To find a crystal with an electron affinity of 5.206 eV (tolerance 0.050 eV) among 9 sheets that contain selenium, we calculated candidates individually with MS2 in VASP. The crystal structures used here had previously been relaxed with PBE+D3(BJ).

The band gap of each candidate, known from earlier calculations, is listed in the following table.

```
candidate          form  band gap (eV)
ZrSe2          4 layers           0.43
MoSe2          2 layers           1.22
BiSbTe2Se  single layer           0.79
GeSn2Se6       3 layers           0.61
ZrHfSe4        2 layers           0.51
WMoSe2S2   single layer           1.61
ZnPbSe2        4 layers           0.90
MoSeS          2 layers           1.03
SnSe2          4 layers           0.85
```

Guided by earlier results for sheets that contain selenium, candidates were chosen on the basis that a larger band gap mostly goes with a smaller electron affinity among them. For MoSeS, the first candidate, the calculated electron affinity is 3.746 eV. Next, ZrSe2 was chosen for its smaller band gap of 0.43 eV, since the previous value was too low. It yields 5.329 eV. Assuming a linear relation between the last two points, the target corresponds to a band gap of roughly 0.48 eV. Among the candidates left, ZrHfSe4 is closest at 0.51 eV, and it yields 5.207 eV. Accordingly, this is the crystal being sought, found after three runs.